**Screening of crystals of space group C2 for a wanted minimum optical phonon frequency**

Which of 13 crystals of space group C2 has a minimum optical phonon frequency of 113.24 cm⁻¹, within 5.00 cm⁻¹, is determined with PET-OMAD-S in UPET, the minimum optical phonon frequency being calculated for one candidate at a time.

Earlier calculations give the following values of the bulk modulus for the candidates.

```
candidate    bulk modulus (GPa)
NaLiGe2                    32.4
CsRbTiI3Br3                10.8
Si3Ge3N8                  221.2
Ta2Nb2AsP3                183.2
Cu2IN                      76.5
Nb4AsP3                   173.1
Si3GeSnC3                 146.4
CdHgSnSe2S2                26.1
Ta2SiGe3                  165.0
ZrHf3Ta2N6                265.1
In4SeS5                    74.4
Al2Cu2Se3S                 74.0
TiNbSi3Ge                 145.8
```

Earlier results for crystals of space group C2 indicate that a higher bulk modulus mostly comes with a higher minimum optical phonon frequency, and the candidates are chosen with this in mind.

The search starts with In4SeS5, giving 56.03 cm⁻¹.

This is too low, so a crystal with a higher bulk modulus is taken next: Ta2SiGe3, with 165.0 GPa. It gives 111.41 cm⁻¹.

The target value of 113.24 cm⁻¹ is reached with this crystal, after two runs in total.